This section identifies a crystal among 13 crystals that contain magnesium whose shear modulus equals 16.8 GPa within 1.0 GPa. Each candidate is calculated in turn with MACE-MPA-0+D3(BJ) in MACE 0.3.16.

Earlier calculations give the following values of mean nearest-neighbour distance for the candidates.

| candidate | structure | mean nearest-neighbour distance (Å) |
|---|---|---|
| SrMgFeH6 | F-43m | 1.77 |
| Mg6SiGe2 | Immm | 2.71 |
| Mg3Zn2Se5 | I4/mmm | 2.68 |
| MgZn3Si2Ge2O12 | P1 | 1.76 |
| MgTe | rock salt | 2.94 |
| MgZn5O6 | Cm | 1.98 |
| Mg2SiGeO6 | C2/m | 1.88 |
| MgZn2CdO4 | Amm2 | 2.00 |
| Mg4HfTiS8 | P222_1 | 2.42 |
| Mg4HfTiSe8 | P222_1 | 2.56 |
| Mg3H4O5 | P-3m1 | 1.35 |
| MgZn4Cd3O8 | P3m1 | 2.01 |
| Mg3Cd3Te5Se | Cm | 2.74 |

The choice of candidates follows a trend seen in earlier results for crystals that contain magnesium. In these, a larger mean nearest-neighbour distance usually comes with a lower shear modulus.

Our first calculation, for MgZn3Si2Ge2O12, gives 39.0 GPa.

To bring the value down, we move to Mg4HfTiS8, which has a larger mean nearest-neighbour distance (2.42 Å). Its result is 16.9 GPa.

This crystal fulfils the criterion, which concludes the search.